The strain along [0001] under uniaxial stress giving a transverse strain of 0.268 % ± 0.050 % for Al3AsPN (P3m1) is sought. Runs are made with MACE-MPA-0 in MACE. Only the settings -1.5, -0.75, +0.75 and +1.5 % are available for calculation.

A first run at +0.75 % gives -0.262 %. Result so far: too low. It is known that a crystal that is stretched in one direction usually shrinks across it. Accordingly, -1.5 % was run next and gave 0.544 %. A straight line through the last two runs reaches the target at about -0.73 %. The nearest available setting, -0.75 %, gives 0.274 %. The result lies within the tolerance of the target, so the search was ended after three runs.